Calculations with PET-OMat-S+D3(BJ) (UPET) are used to find the share of As replaced by Sb that brings the formation energy of MgGeAs2 (I-42d) to -0.0392 eV/atom, within 0.0100 eV/atom. Calculations are available only at the following settings: 0, 25, 50, 75 and 100 %.

Starting at 0 %, the calculation returns -0.2095 eV/atom. An extreme setting was tried first. Its result was too low, which leaves only the settings on one side of it. Of these, 50 % is run next and gives -0.0818 eV/atom. The linear estimate is 67 %. The nearest setting, 75 %, is calculated next and gives -0.0373 eV/atom. This agrees with the target within the tolerance. The search ends after three runs.